Goal: a lattice parameter a of 3.0878 Å for Nb5CN4 (R-3m), within 0.0010 Å, by choice of pressure. The runs are done with PET-OMAD-S in UPET. The choice of settings is limited to 0, 3, 6 and 9 GPa.

A first run at 0 GPa returns 3.1067 Å. It is known that pressure usually shortens the lattice parameters. The value so far is too high, so the next run uses 6 GPa, with a result of 3.0883 Å. With 3.0883 Å at 6 GPa, the target of 3.0878 Å is met after two runs.